## CuI (wurtzite): determination of the strain along [0001] under uniaxial stress required for a specified band gap

This memo sets out a search for the strain along [0001] under uniaxial stress giving CuI (wurtzite) a band gap of 2.662 eV within 0.006 eV, using GFN1-xTB calculations in tblite. The settings that can be calculated are 0, +1, +2 and +3 %. Values in between cannot be run.

Starting at 0 %, the value obtained is 2.696 eV. Because the first setting was at the edge of the range and its value was too high, the remaining settings all lie in one direction. +2 % follows and returns 2.646 eV. On a linear estimate the target lies at roughly +1.4 %, so the next run was at +1 %. It gives 2.674 eV. The target of 2.662 eV falls between the results for the neighbouring settings +1 % and +2 %. Neither is within tolerance, so the search closes with no setting found. The best available is +1 % at 2.674 eV, and a straight-line estimate puts the target near +1.4 %.